Here the question is which of 13 crystals of three elements reaches a longitudinal speed of sound of 5.331 km/s within 0.100 km/s, answered by calculating one candidate at a time with SevenNet-l3i5 in SevenNet.

For each candidate, the known mean atomic mass is given in the following table.

| candidate | structure | mean atomic mass (u) |
|---|---|---|
| Ta3Al3N8 | P-6 | 52.56 |
| SiGe3S8 | C2 | 41.87 |
| Sn4Se5S3 | Cm | 80.49 |
| NiPtSi | P6_3/mmc | 93.95 |
| Si7GeC8 | P3m1 | 22.83 |
| MnAlFe2 | Heusler | 48.40 |
| TiMnGa2 | Cmmm | 60.56 |
| LuTaO4 | Cmmm | 69.99 |
| K3TlCl4 | Pm-3m | 57.93 |
| AgAu2Sb | P-6m2 | 155.89 |
| Y3Sb2As | Immm | 97.53 |
| MgZnO2 | Pmc2_1 | 30.42 |
| InNi3Sn2 | P6/mmm | 88.05 |

Earlier results for crystals of three elements show that those with a higher mean atomic mass mostly have a lower longitudinal speed of sound. This trend guided the choice of candidates.

The first candidate is K3TlCl4, with a calculated longitudinal speed of sound of 3.118 km/s. Below target. Next is Si7GeC8, chosen for its lower mean atomic mass (22.83 u), with the result 10.307 km/s. Joining the last two results by a straight line gives an estimated mean atomic mass of about 47.13 u, and MnAlFe2, with 48.40 u, is the closest candidate left. Its result is 6.205 km/s. A straight line through the last two results puts the target at a mean atomic mass of about 53.85 u. Of the remaining candidates, Ta3Al3N8 comes nearest (52.56 u) and gives 5.345 km/s. The search thus ends with this crystal, which meets the target within the tolerance.